### Tuning the volume per atom of Ba2SiO4 (Pnma) by pressure

Runs with PET-OMAD-S in UPET 0.3.1 are used to find the pressure at which Ba2SiO4 (Pnma) reaches a volume per atom of 14.957 Å³. A deviation of up to 0.090 Å³ is accepted. The settings available for runs are 0, 1.5, 3 and 6 GPa, and no others.

The search begins with a run at 3 GPa, which gives 15.140 Å³.

So far the result is too high. Since pressure lowers the volume per atom, the next run uses 6 GPa. The result is 14.686 Å³.

No setting meets the target. The results for the neighbours 3 GPa and 6 GPa bracket 14.957 Å³, but both miss the tolerance. The nearest is 3 GPa, at 15.140 Å³. Linear interpolation puts the target near 4.2 GPa.